Locating a crystal with a given effective hole mass among crystals that contain zinc

Here the search runs over 12 crystals that contain zinc, seeking an effective hole mass of 0.300 mₑ within 0.020 mₑ. We compute one candidate at a time, with TASK in GPAW 26.7.0. The crystal structures had been relaxed beforehand with a different method, PBEsol. For reference, the table below lists the band gap of every candidate, taken from earlier calculations.

| candidate | structure | band gap (eV) |
|---|---|---|
| Zn4TeSe3 | P-43m | 2.53 |
| HfZn2SnO6 | R3 | 4.36 |
| Zn2Cd2SeS3 | P3m1 | 2.73 |
| Zn2GaCuS4 | I-42m | 2.55 |
| Zn2TeSe | P3m1 | 1.88 |
| MgZn2Se3 | P3m1 | 3.18 |
| MgZn2S3 | P3m1 | 4.09 |
| MgZnCdTe3 | P3m1 | 2.30 |
| MgZnSe2 | R3m | 3.30 |
| Zn6Te5Se | P3m1 | 2.02 |
| MgZn2Te3 | P3m1 | 2.78 |
| Mg3ZnTe4 | Cm | 3.10 |

The choice is guided by what earlier results show for crystals that contain zinc, namely that a larger band gap mostly comes with a larger effective hole mass.

The first candidate is Zn2GaCuS4, with an effective hole mass of 0.740 mₑ. The result lies above the target. We therefore move to MgZnCdTe3, with a smaller band gap of 2.30 eV, and obtain 0.358 mₑ. A straight line through the last two results puts the target at a band gap of about 2.26 eV. Of the candidates left, Zn6Te5Se comes nearest (2.02 eV), and it gives 0.291 mₑ. This result is within the tolerance of the target value, so the search stops, having needed three runs.